The objective is to find, among 11 crystals that contain oxygen, a crystal whose shear modulus is 84.1 GPa within 3.0 GPa. Each candidate is calculated separately with MACE-MPA-0 in MACE. The table below lists the volume per atom of each candidate, as known from earlier calculations.

```json
[
  {"candidate": "Lu4Al3GaO12", "structure": "R3", "volume per atom (Å³)": 11.30},
  {"candidate": "Li2ZrWO6", "structure": "R3", "volume per atom (Å³)": 11.29},
  {"candidate": "CaZnO2", "structure": "I4_1/amd", "volume per atom (Å³)": 12.21},
  {"candidate": "TaNbSb2O10", "structure": "P1", "volume per atom (Å³)": 12.31},
  {"candidate": "CaLaPO", "structure": "R-3m", "volume per atom (Å³)": 22.60},
  {"candidate": "HgPb2B2O6", "structure": "R-3m", "volume per atom (Å³)": 14.05},
  {"candidate": "Ba3HfTi2O9", "structure": "P-3m1", "volume per atom (Å³)": 13.67},
  {"candidate": "RbAlGeO4", "structure": "P6_3", "volume per atom (Å³)": 16.72},
  {"candidate": "SiAsPO7", "structure": "P2_1", "volume per atom (Å³)": 10.55},
  {"candidate": "Li3SbO4", "structure": "Pmn2_1", "volume per atom (Å³)": 12.06},
  {"candidate": "Ba3CaAs2O", "structure": "P4/mmm", "volume per atom (Å³)": 36.75}
]
```

The selection relies on a trend seen in earlier results for crystals that contain oxygen: those with a larger volume per atom mostly have a lower shear modulus.

A first calculation, for Li2ZrWO6, gives 73.0 GPa. Since the result falls short of the target, the next candidate should have a smaller volume per atom. This is SiAsPO7 (10.55 Å³), which gives 82.6 GPa. The crystal sought has thus been found after two runs.